Here, 12 crystals of space group I-4m2 are candidates. One of them should have a formation energy of -0.2156 eV/atom, within 0.0500 eV/atom. The candidates are calculated one by one with r2SCAN, using VASP 6.6.1. The table below gives the known mean atomic mass of every candidate.

| candidate | mean atomic mass (u) |
|---|---|
| B7As2N5 | 21.1 |
| Hf2NbAlN4 | 66.6 |
| NbAl2Ir | 84.8 |
| TiMoN | 52.6 |
| Zn4CdO5 | 45.4 |
| In3BiP2 | 102.6 |
| ZnCd4Se5 | 91.0 |
| Hf2TiSiO8 | 46.7 |
| Al3Ga2In2Sb7 | 93.0 |
| Ga3Sb2As | 87.9 |
| BaCaCu4O4 | 49.6 |
| Mg5TeSe4 | 56.5 |

Earlier results for crystals of space group I-4m2 show that those with a higher mean atomic mass mostly have a higher formation energy. This is used to guide the choice.

The first candidate is BaCaCu4O4. Its formation energy comes out as -1.5143 eV/atom.

Too low a value is found. Next comes NbAl2Ir, whose mean atomic mass is higher, at 84.8 u. The result is -0.5355 eV/atom.

From a straight line through the last two results, about 96.3 u is expected for the mean atomic mass. Al3Ga2In2Sb7 is nearest among those left, with 93.0 u. It gives -0.2343 eV/atom.

This crystal meets the requirement. The search is finished after three runs.